Which of 12 crystals of space group Pmn2_1 has a volume per atom of 12.0 Å³, to within 0.4 Å³? The volume per atom is calculated for one candidate after another with PBE in VASP.

The mean atomic mass is already known for each candidate and is listed below.

| candidate | mean atomic mass (u) |
|---|---|
| TaIrSi2 | 107.3 |
| Tm2Ni7AsP3 | 70.5 |
| NiCuAgSn | 87.2 |
| Co2SeC | 52.2 |
| CuAgAs2S2 | 64.2 |
| OsSbP | 114.3 |
| Er2CoNi6As4 | 80.4 |
| GaNi2As | 65.5 |
| Sc2HfPbO6 | 57.2 |
| LuCo4As2 | 80.1 |
| TiCo2NiSi2 | 46.8 |
| CdPbSe2 | 119.4 |

Among crystals of space group Pmn2_1, a higher mean atomic mass has mostly gone with a larger volume per atom in earlier results, and the choice here follows this.

The first candidate is Tm2Ni7AsP3, with a volume per atom of 13.5 Å³. Since the result is too high, CuAgAs2S2 is chosen next for its lower mean atomic mass of 64.2 u, and it gives 21.9 Å³. This moved away from the target. Clearly mean atomic mass is not the only factor, as CuAgAs2S2 shows, and the search continues. Since the result is above the target, TiCo2NiSi2 is chosen next for its lower mean atomic mass of 46.8 u. Its result is 12.2 Å³. With this result the crystal that was looked for has been found.